Calculations with HSE06@PBE in GPAW 26.7.0 were run on 11 films with (111) faces, one at a time, to find one whose ionisation energy reached 9.818 eV within 0.200 eV. Geometry: relaxed with PBE prior to the calculations recorded here. The band gap of each candidate was already known from earlier calculations:

| candidate | crystal structure | film | band gap (eV) |
|---|---|---|---|
| SrH2(111) | fluorite | 10.2 Å | 2.60 |
| Si4Cl(111) | – | 13 Å, H-capped, Cl at the surface | 1.53 |
| CaF2(111) | – | 13 Å, F at the surface | 8.67 |
| Cd3Cl2F4(111) | – | 10 Å, Cl at the surface | 4.14 |
| Ca2ClF3(111) | – | 13 Å, Cl at the surface | 6.82 |
| Cs2SnI6(111) | Fm-3m | 13.9 Å | 1.20 |
| CsRbS(111) | – | 9 Å, Cs at the surface | 2.35 |
| PbF2(111) | fluorite | 6.9 Å | 5.81 |
| K2PdCl6(111) | Fm-3m | 17.2 Å | 2.46 |
| Si(111) | diamond | 15.8 Å, H-capped | 1.50 |
| Ca2BrF3(111) | – | 13 Å, Br at the surface | 5.41 |

Previous results for films with (111) faces had shown that the ionisation energy was mostly higher where the band gap was larger. This was used to pick candidates.

The search began with CsRbS(111). Result: 3.194 eV.

The last result was below the target. Next was CaF2(111), chosen for its larger band gap of 8.67 eV, and it gave 9.862 eV.

The value fell within the tolerance, so the search ended with this crystal.